Finding the pressure at which Si4Ge2SnC3 (R3m) reaches a given lattice parameter a

At which pressure does the lattice parameter a of Si4Ge2SnC3 (R3m) reach 3.49 Å, within 0.01 Å? Calculations with GFN1-xTB in tblite answer this. The possible settings are 0, 2, 4, 6 and 8 GPa, and no others.

The run at 0 GPa comes first and gives 3.52 Å. Because pressure usually shortens the lattice parameters, a result that is too high points to 2 GPa. That run gives 3.49 Å. That matches 3.49 Å within tolerance, so the search stops here, after two runs.